Question: which of 13 crystals that contain strontium has a band gap of 4.00 eV, within 0.20 eV? We calculate the band gap with r2SCAN+SOC in the unnamed code, one candidate at a time. The table lists the mean nearest-neighbour distance of every candidate, taken from earlier calculations.

```
candidate	mean nearest-neighbour distance (Å)
SrHfO3 (cubic perovskite)	2.229
Sr3BiN (Pm-3m)	2.827
SrIr2 (cubic Laves)	2.880
Ba2Na3SrP3 (Amm2)	3.069
SrPd2 (cubic Laves)	2.937
SrTaNO2 (C2/m)	2.131
SrAlGe (P-6m2)	2.802
Sr2TiSnO6 (Fm-3m)	2.131
SrO (NiAs type)	2.570
BaNa3Sr2P3 (Amm2)	3.021
SrWS4 (I4_1/a)	2.345
Sr2ZrSnO6 (Fm-3m)	2.212
SrGeF6 (Fm-3m)	1.875
```

In earlier results for crystals that contain strontium, mean nearest-neighbour distance and band gap mostly move in opposite directions: a larger mean nearest-neighbour distance, a smaller band gap. That tells us where to look. We start with Sr2ZrSnO6, which gives 5.01 eV. Too high, so we go to a larger mean nearest-neighbour distance: SrWS4 (2.345 Å), which gives 1.45 eV. The last two results, on a straight line, point to a mean nearest-neighbour distance of about 2.250 Å. SrHfO3 is closest with 2.229 Å and gives 4.28 eV. So this is where the search stops. Going by the results so far and the rule we used to pick candidates, the crystal we want should have a mean nearest-neighbour distance between 2.229 Å and 2.345 Å. None of the untried candidates falls in that range. The closest we got was SrHfO3's, at 4.28 eV.